The task was to find, among 13 crystals that contain yttrium, one whose band gap was 3.45 eV within 0.10 eV. Candidates were calculated one at a time with r2SCAN in VASP 6.6.1. Structural relaxation had been done separately, with PBEsol. Below is the mean atomic mass of each candidate, which was known before the search.

| candidate | structure | mean atomic mass (u) |
|---|---|---|
| Y2InPdSn4 | P4/mmm | 109.2 |
| BaY2Zr | P-6m2 | 101.6 |
| YTaWMo3 | R3m | 123.6 |
| YIn3N4 | Pmmm | 61.2 |
| YNbO4 | P-4m2 | 41.0 |
| YGa3In2N6 | P31m | 51.0 |
| YSc3AlN5 | Cm | 32.1 |
| YV2InO8 | I-4 | 36.1 |
| YScInN3 | Imm2 | 48.5 |
| YFeNi4 | P-6m2 | 63.3 |
| Y2ZnCu | Heusler | 76.7 |
| Y3Si6N11 | P4bm | 29.5 |
| LaLu2YO6 | Pmn2_1 | 67.4 |

The choice was guided by earlier results for crystals that contain yttrium: a higher mean atomic mass mostly went with a smaller band gap.

The band gap of YScInN3, the first candidate, was 1.62 eV.

To bring the value up, we picked Y3Si6N11, with a lower mean atomic mass of 29.5 u, and obtained 3.50 eV.

That matched the target of 3.45 eV, so the search stopped after two runs.